Among 13 crystals that contain magnesium, a crystal with a band gap of 0.695 eV is sought, within a tolerance of 0.100 eV. Each candidate is calculated in turn, with WC in Elk 10.4.9. All calculations start from geometries relaxed with PBE. The mean atomic mass is already known for every candidate and is listed below.

```
candidate  structure  mean atomic mass (u)
MgCd3Se4        Amm2                  84.7
MgO         P6_3/mmc                  20.2
NaMgAs        P4/nmm                  40.7
MgPb2SeS2       Immm                  97.0
Mg2SeS        P4/mmm                  39.9
Mg3CdSe4       P-43m                  62.7
LiMg2Tl      Heusler                  65.0
Mg4Se3S        Pm-3m                  45.8
MgCdSeS         P3m1                  61.9
MgS        rock salt                  28.2
Mg3Zn2O5      I4/mmm                  28.4
MgSnN2          P3m1                  42.8
MgSe       rock salt                  51.6
```

Earlier results for crystals that contain magnesium show that those with a higher mean atomic mass mostly have a smaller band gap. This trend guides the choice of candidates here.

The search began with MgS. Its band gap came out as 2.713 eV. Too high. Following the rule of thumb, MgCd3Se4 was chosen next for its higher mean atomic mass of 84.7 u, and it gave 0.730 eV. The result matches the target of 0.695 eV, so this is the crystal that was looked for. The search took two runs.